Adjustment of biaxial strain in the (10-10) plane to obtain a given effective hole mass in Li6AsP (P-6m2)

At which biaxial strain in the (10-10) plane does the effective hole mass of Li6AsP (P-6m2) come to 0.49 mₑ, within a tolerance of 0.01 mₑ? This is established through calculations with AM05 using SIESTA 5.4.2. Calculations can be performed only at the following settings: 0, +1.5, +3 and +4.5 %.

The search begins at 0 %, where the result is 0.53 mₑ.
A result above the target at the outermost setting leaves only one direction open for the search. The calculation proceeds to +3 %, which gives 0.46 mₑ.
A straight line fitted to the last two values meets the target at approximately +1.7 %. The run at +1.5 %, the setting closest to this estimate, returns 0.49 mₑ.
With this result the target of 0.49 mₑ is met within the tolerance, and the search is complete.